The question is at which share of N replaced by C the volume per atom of ZrN (rock salt) reaches 12.70 Å³, within 0.05 Å³. Calculations with PBEsol in the unnamed code answer it. The only settings that can be computed are 0, 25, 50, 75 and 100 %.

We begin with a run at 50 %. This gives 12.26 Å³. This is too low. With one run, the right direction is unknown. The second run uses 100 %. Its result is 12.72 Å³. The result lies within the tolerance. The search took two runs in total.